**Finding the biaxial strain in the (0001) plane at which GaS (P-6m2) reaches the wanted mean nearest-neighbour distance**

The question here is at which biaxial strain in the (0001) plane the mean nearest-neighbour distance of GaS (P-6m2) reaches 2.352 Å, within 0.002 Å. I answered it with r2SCAN+D3(BJ) calculations in GPAW. I should say that runs are possible at -1.5, 0, +1.5 and +3 % and at nothing in between.

The first run was at 0 %, with a result of 2.336 Å. Up to now the value is too low. It is known that stretching a crystal usually moves its atoms apart. Following that, the search moves on to +1.5 %, where the result is 2.352 Å. This result is close enough to 2.352 Å, so no further runs are needed. The search took two runs in total.